The question was at which pressure the c-axis thermal expansion coefficient at 300 K of CaMg2Bi2 (P-3m1) reached 13.6 ×10⁻⁶/K, within 0.3 ×10⁻⁶/K. I answered it with calculations using PBEsol in VASP. The calculations could only be run at 0, 1, 2 and 4 GPa.

The first run, at 0 GPa, gave 19.6 ×10⁻⁶/K.

The result from the first run, made at an end setting, was too high. Because no setting existed past that end, the search could only continue in one direction, and 1 GPa gave 17.1 ×10⁻⁶/K.

From a linear estimate based on the last two runs, the target lay at about 2.4 GPa. I used 2 GPa, the nearest setting available, and got 15.8 ×10⁻⁶/K.

A linear estimate from the previous two points gave about 3.7 GPa. I ran the nearest available setting, 4 GPa, which gave 13.8 ×10⁻⁶/K.

That matched the target of 13.6 ×10⁻⁶/K within the tolerance, so I stopped.